The task is to find, among 13 crystals that contain oxygen, a crystal whose effective electron mass is 0.188 mₑ to within 0.030 mₑ. Each candidate is calculated separately using SIESTA with PBE. Before these calculations, the structures had been relaxed with PBEsol. I start from earlier calculations, which give the minimum direct gap for every candidate:

```json
[
  {"candidate": "ScNb2InO8", "structure": "P2", "minimum direct gap (eV)": 3.34},
  {"candidate": "ZrHfSn2O6", "structure": "R3m", "minimum direct gap (eV)": 2.72},
  {"candidate": "ZnCdGePbO6", "structure": "R3", "minimum direct gap (eV)": 0.72},
  {"candidate": "KLaZr2O6", "structure": "P4/mmm", "minimum direct gap (eV)": 3.20},
  {"candidate": "La2ScAlO6", "structure": "P4/mmm", "minimum direct gap (eV)": 2.95},
  {"candidate": "InGaZnO4", "structure": "R3m", "minimum direct gap (eV)": 1.35},
  {"candidate": "Ca3AsPO8", "structure": "R3m", "minimum direct gap (eV)": 4.35},
  {"candidate": "ZrHfO4", "structure": "Pmmn", "minimum direct gap (eV)": 4.16},
  {"candidate": "RbLaSi2O6", "structure": "P4/mmm", "minimum direct gap (eV)": 2.66},
  {"candidate": "Zr3HfO8", "structure": "R-3m", "minimum direct gap (eV)": 3.75},
  {"candidate": "ZnSiO3", "structure": "Imm2", "minimum direct gap (eV)": 2.69},
  {"candidate": "MgSiO3", "structure": "C2/m", "minimum direct gap (eV)": 4.86},
  {"candidate": "InHO2", "structure": "Pa-3", "minimum direct gap (eV)": 1.77}
]
```

Earlier results for crystals that contain oxygen indicate that the effective electron mass tends to be larger when the minimum direct gap is larger, so I chose candidates with this in mind.

The first calculation, for KLaZr2O6, gives 0.561 mₑ. Above target, so the next candidate is RbLaSi2O6, with a smaller minimum direct gap of 2.66 eV. It gives 0.315 mₑ. The value is above the target. I therefore chose InHO2, with its smaller minimum direct gap of 1.77 eV, and got 0.199 mₑ. With 0.199 mₑ for InHO2, the target of 0.188 mₑ is met. In all I made three runs.